The question was at which biaxial strain in its plane Ge4Te3S (single layer) would have a film height of 3.058 Å, to within 0.006 Å. Calculations with PBE in CP2K were used to answer it. We were able to run the calculations at 0, +0.8, +1.6 and +2.4 % and at no other settings.

I started at +0.8 %, which gave 3.103 Å. The value was above the target. Since one run could not show the direction, a second run was made at 0 %, which gave 3.136 Å. The last two runs, joined by a straight line, pointed to about +1.89 %. Since the nearest available setting was +1.6 %, the run was made there. It gave 3.070 Å. Since the last step moved toward the target without reaching it, the next run was made further on, at +2.4 %, and gave 3.039 Å. Although the target of 3.058 Å fell between the results of +1.6 % and +2.4 %, neither of these neighbouring settings came within the tolerance, so the search found no setting. The nearest result was 3.070 Å, obtained with +1.6 %. Linear interpolation placed the target at roughly +1.91 %.